The search asks which of 8 crystals that contain fluorine has an effective hole mass of 2.17 mₑ, within 0.05 mₑ. The effective hole mass is calculated with LDA in GPAW 26.7.0, one candidate at a time. The crystal structures used here had already been relaxed with rev-vdW-DF2 before these calculations were run. The table below shows the band gap of every candidate, as known from earlier calculations.

| candidate | band gap (eV) |
|---|---|
| BaGeF4 (P4/nmm) | 3.821 |
| CdSnF4 (R-3m) | 2.055 |
| BaSn2PbF8 (C2/m) | 3.838 |
| SrSnF4 (P4/nmm) | 3.393 |
| SiPbS2F2 (Pmn2_1) | 1.500 |
| GeF2 (P2_12_12_1) | 3.917 |
| SiSnS2F2 (Pmn2_1) | 1.069 |
| GeSnF4 (P4/nmm) | 2.735 |

Since earlier results for crystals that contain fluorine show that those with a larger band gap mostly also have a larger effective hole mass, the band gap served as a guide in choosing the next candidate. For SiSnS2F2, the first crystal tried, the result is 1.16 mₑ. The result is too low. A crystal with a larger band gap is chosen next, namely SrSnF4, with 3.393 eV, and the calculation gives 2.17 mₑ. With 2.17 mₑ, SrSnF4 meets the target of 2.17 mₑ after two runs.